**Share of Si replaced by Pb as a handle on the lattice parameter a of Si3Ge5Sn2 (C2)**

Using PBEsol in the unnamed plane-wave code, we vary the share of Si replaced by Pb for Si3Ge5Sn2 (C2) until its lattice parameter a comes to 13.5862 Å, within 0.0600 Å. Only the settings 0, 33.3, 66.7 and 100 % are available for runs.

Starting at 0 %, we get 12.8267 Å. Starting from an extreme setting gave a value that is too low. That leaves settings on one side only, and the next run, with 66.7 %, gives 13.5928 Å.

That is close enough to the target of 13.5862 Å, and the search stops. Interpolation between the runs gives about 66.1 % for exactly 13.5862 Å.